The question is which of 11 crystals that contain iron reaches a density of 9.006 g/cm³, to within 0.100 g/cm³. Each candidate is calculated in turn using PBE in VASP.

Below, the table lists the mean atomic mass of each candidate, which is already known.

| candidate | structure | mean atomic mass (u) |
|---|---|---|
| MnFe2CoPd2 | P2/m | 73.07 |
| Fe6As2P | P-6 | 57.32 |
| GdFe2Sb2 | I4/mmm | 102.49 |
| Fe2AsP | P-6m2 | 54.40 |
| ScFeAu2O4 | C2/m | 69.84 |
| V6FeAu | Pm-3 | 69.81 |
| FeSi | CsCl type | 41.97 |
| Ta2GaFe3 | P6_3/mmc | 99.86 |
| Li3NbFe3O8 | R-3m | 27.28 |
| BaHfFe2Si2 | P4mm | 80.61 |
| GaFe3 | Cu3Au type | 59.31 |

Earlier results for crystals that contain iron show that those with a higher mean atomic mass mostly have a higher density. This was used to guide the choice of the next candidate.

1. Starting with ScFeAu2O4, the calculated density is 8.618 g/cm³.
2. The value lies below the target. The next candidate, MnFe2CoPd2, has a higher mean atomic mass of 73.07 u and gives 9.006 g/cm³.

The target is met by MnFe2CoPd2, with 9.006 g/cm³. The search took two runs.